### Searching among crystals that contain molybdenum for a chosen effective hole mass

We seek a crystal with an effective hole mass of 0.683 mₑ, within 0.010 mₑ, among 10 crystals that contain molybdenum. Each candidate is calculated in turn with r2SCAN, using GPAW. The crystal structures were relaxed beforehand with PBE+D3(BJ).

For each candidate, earlier calculations provide the band gap. They are summarised below.

```
candidate   structure  band gap (eV)
MoTeSe         P6_3mc            0.7
MoSeS           P-3m1            0.7
MoS2         P6_3/mmc            0.9
MoSeS          P6_3mc            0.8
WMo3Se2S6          Pm            0.8
W2Mo2SeS7        P3m1            0.7
MoSeS             R3m            0.8
WMoS4           P-6m2            0.9
MoSe2        P6_3/mmc            0.8
W3MoTe4Se4       Pmm2            0.8
```

Earlier work on crystals that contain molybdenum links the band gap to the effective hole mass inversely. Where the band gap is larger, the effective hole mass mostly falls. This guides the selection.

MoSeS (R3m) is calculated first. The result is 0.734 mₑ. Too high a value calls for a larger band gap. The candidate MoS2, with 0.9 eV, is calculated next and gives 0.684 mₑ. This is the crystal that was looked for. No further candidate needs to be examined.